**Matching a wanted minimum direct gap within crystals that contain caesium**

Candidates come from a set of 12 crystals that contain caesium, and revPBE calculations in FLEUR MaX-R8.1 give the minimum direct gap of each in turn until one reaches 2.37 eV, within 0.20 eV. All calculations use structures relaxed beforehand with PBEsol. Below, each candidate appears with its known mean atomic mass.

\begin{tabular}{lrr}
\hline
candidate & structure & mean atomic mass (u) \\
\hline
Cs2NaAlCl6 & Fm-3m & 52.85 \\
Cs2YAgCl6 & Fm-3m & 67.53 \\
Cs2Pt & P6\_3/mmc & 153.63 \\
CsGeI2F & P4/mmm & 95.67 \\
CsRbF2 & P4/mmm & 64.09 \\
CsGeI2Br & P4/mmm & 107.85 \\
CsGeI2Cl & P4/mmm & 98.96 \\
Cs2NaSbCl6 & Fm-3m & 62.33 \\
Cs2LiYCl6 & Fm-3m & 57.44 \\
CsKF2 & P4/mmm & 52.50 \\
CsTlF2 & P4/mmm & 93.82 \\
CsAgF2 & P4/mmm & 69.69 \\
\hline
\end{tabular}

The choice follows a trend in earlier results for crystals that contain caesium: where the mean atomic mass is higher, the minimum direct gap is mostly smaller. We start with CsGeI2Cl, which gives 0.29 eV. Since the value is too low, the next choice is Cs2YAgCl6, with a lower mean atomic mass of 67.53 u. The calculation returns 4.19 eV. A linear estimate from the last two results points to a mean atomic mass near 82.20 u. The closest remaining candidate is CsTlF2, at 93.82 u, and it yields 3.54 eV. This is too high, so the next candidate has a higher mean atomic mass: CsGeI2F, at 95.67 u. It gives 0.58 eV. The search closes without a result after four runs. To reach 2.37 eV, the crystal needs mean atomic mass between 93.82 u and 95.67 u, according to the results so far and the search rule. The untried candidates all fall outside that range. Of the computed crystals, CsTlF2 gives the closest value, 3.54 eV.